This section describes how I searched 12 crystals of space group P3m1 for a minimum optical phonon frequency of 63 cm⁻¹ (within 2 cm⁻¹), computing the minimum optical phonon frequency for each candidate in turn with PBE in the unnamed plane-wave code.

Each candidate's mean atomic mass is known in advance, as shown in the table below.

| candidate | mean atomic mass (u) |
|---|---|
| AlGaSbP | 62.36 |
| CdSn2Te2Se | 114.00 |
| AlGaSbAs | 73.35 |
| Zn2Cd4TeS5 | 72.36 |
| MoSiC2 | 37.01 |
| HgSn2Te2Se | 128.70 |
| GaIn2As2N | 77.20 |
| Ga3As2P | 65.00 |
| CdS | 72.23 |
| AlInSbN | 69.39 |
| ZnSn2Te2Se | 106.16 |
| ZnCd5SeS5 | 72.23 |

Earlier results for crystals of space group P3m1 show that those with a higher mean atomic mass mostly have a lower minimum optical phonon frequency. I used this to guide the choice of the next candidate. The first candidate is Zn2Cd4TeS5, whose minimum optical phonon frequency comes out as 25 cm⁻¹. To raise the result, I turned to MoSiC2, which has a lower mean atomic mass of 37.01 u. Its result is 157 cm⁻¹. A straight line through the last two results puts the target at a mean atomic mass of about 62.18 u. Of the remaining candidates, AlGaSbP comes nearest (62.36 u), and it gives 64 cm⁻¹. This crystal is therefore the one I was looking for.